Calculations with SIESTA 5.4.2 at the LDA level are used to find the strain along [010] under uniaxial stress at which WMoTe2Se2 (Cm) has an effective hole mass of 1.475 mₑ ± 0.010 mₑ. Crystal structures were relaxed with rev-vdW-DF2 before these calculations. Calculations are available only at -1.2, 0, +1.2 and +2.4 %.

A first calculation at 0 % gives 1.335 mₑ. This is too low. A single run does not show which direction raises the value, so a second run is made at -1.2 %. It gives 1.478 mₑ. That lies within the tolerance, so no further runs are made. An exact value of 1.475 mₑ corresponds, by interpolation, to about -1.17 %.